At what pressure does the density of Zr9Pd11 (I4/m) come to 9.429 g/cm³, within 0.040 g/cm³? I answered this with r2SCAN calculations in VASP. The calculations were limited to the settings 0, 4, 8 and 16 GPa. Any answer therefore refers to one of these values rather than to a point in between.

The search began with a run at 16 GPa, giving 9.819 g/cm³. It is known that pressure raises the density. As the result up to this point was too high, this pointed towards 4 GPa, which gave 9.209 g/cm³. A linear estimate based on the last two runs gives about 8.3 GPa. The nearest available setting is 8 GPa, and there the result is 9.427 g/cm³. As this falls within the tolerance, no further runs were needed.

The following table brings together all of the runs, listed in the order they were completed.

| pressure (GPa) | density (g/cm³) |
|---|---|
| 16 | 9.819 |
| 4 | 9.209 |
| 8 | 9.427 |